Which of 14 crystals of three elements has a band gap of 4.41 eV within 0.10 eV? Band gap is calculated one candidate at a time with PBEsol0 in VASP. Before these calculations, all structures were relaxed with r2SCAN.

Already known mean atomic mass per candidate:

```
candidate	structure	mean atomic mass (u)
Si3PbO8	Immm	35
SiPbO4	I4_1md	50
Si3SnO8	Cmmm	28
Hg4Se3S	P-43m	134
SrTiO3	cubic perovskite	37
B2SbAs	Cm	55
GaInAs2	P3m1	84
In3BN4	P3m1	51
NaCu7O4	C2/m	44
TlCu7O4	C2/m	59
LiInS2	R-3m	46
AlIn4P5	R3m	64
MgZrO3	P4mm	33
LiCu7O4	C2/m	43
```

Earlier results for crystals of three elements show that a higher mean atomic mass mostly goes with a smaller band gap. This guides the choice of candidates. For In3BN4, the first candidate, band gap is 1.77 eV. Below the target, so a lower mean atomic mass is tried next. MgZrO3, at 33 u, gives 4.39 eV. Close enough to 4.41 eV, so this is the crystal sought.